Screening crystals of space group I-4 for a chosen band gap

Our task is to find, among 9 crystals of space group I-4, a crystal with a band gap of 2.409 eV, within 0.100 eV. Each candidate is calculated in turn with PBEsol, using Quantum ESPRESSO 7.5.

For each candidate the mean atomic mass is already known, as the following table shows.

| candidate | mean atomic mass (u) |
|---|---|
| ScAl2InN4 | 33.7 |
| Mg4SiSnO8 | 26.6 |
| Au2SnPbTe4 | 153.8 |
| ZrSi2GeO8 | 29.0 |
| In2HgTe4 | 134.4 |
| Ga4InAsP4 | 59.3 |
| Ni3P | 51.8 |
| AlIn4SbP4 | 73.2 |
| ZnCd2HgTe4 | 125.1 |

Earlier results for crystals of space group I-4 show that those with a higher mean atomic mass mostly have a smaller band gap, and this guides our choice among the candidates. We start with Ni3P, whose band gap comes out as 0.000 eV. To raise the result, a candidate with a lower mean atomic mass is selected: ZrSi2GeO8 (29.0 u), giving 2.430 eV. Since this is within the tolerance of the target, this crystal is the one we were looking for.